# The pressure required for a prescribed lattice parameter c in SrCuO2 (Cmcm)

The aim is to find the pressure at which the lattice parameter c of SrCuO2 (Cmcm) equals 3.79 Å to within 0.01 Å. I use PBEsol calculations carried out with VASP 6.6.1. I could only run calculations at 0, 5, 10, 15 and 20 GPa, so the answer is restricted to these settings.

I begin at 0 GPa, where I find 3.91 Å. At this point my result was too high. It is known that pressure usually shortens the lattice parameters, so the next setting I chose was 5 GPa, and it yielded 3.87 Å.

Following a straight line through the last two runs, the target should lie near 15.0 GPa. The nearest available setting, 15 GPa, gives 3.81 Å. The last two runs, joined by a straight line, put the target at roughly 18.3 GPa. At 20 GPa, the nearest available setting, I find 3.79 Å. This matches the target of 3.79 Å within the tolerance, so I stopped the search after four runs.